## Finding the biaxial strain in the (100) plane that gives AlGa3O6 (Cm) a chosen volume per atom

Using MACE-MPA-0 in MACE, we look for the biaxial strain in the (100) plane that brings the volume per atom of AlGa3O6 (Cm) to 10.446 Å³, within 0.010 Å³. The runs can only be made at the following settings: -2.4, -1.6, -0.8 and 0 %.

The first run, at 0 %, gives 10.662 Å³. At this point the value is too high. It is known that stretching a crystal usually gives it more volume, so the search moves to -0.8 %. The result there is 10.591 Å³.

If we draw a straight line through the last two results, it meets the target at roughly -2.43 %. We use the closest setting, -2.4 %, and obtain 10.448 Å³. With this result close enough to 10.446 Å³, the search ends after three runs.

The runs discussed above are gathered in the following table, listed in the order they were carried out.

```
strain (%)  volume per atom (Å³)
0                         10.662
-0.8                      10.591
-2.4                      10.448
```